For Ba2HfTiO6 (P4/mmm), the biaxial strain in the (100) plane is sought at which the mean nearest-neighbour distance equals 2.201 Å within 0.003 Å. All runs use MACE-MPA-0 in MACE 0.3.16. Runs exist for -3, -1.5, 0, +1.5 and +3 % only.

The search begins at -1.5 %, with a result of 2.183 Å. At this point the value is too low. From physics, stretching a crystal usually moves its atoms apart, so +1.5 % comes next, with a result of 2.210 Å. Drawing a straight line through the two latest results puts the target near +0.5 %. At 0 %, the nearest setting, the result is 2.203 Å. Here the result is close enough to 2.201 Å to fall within the tolerance, which ends the search.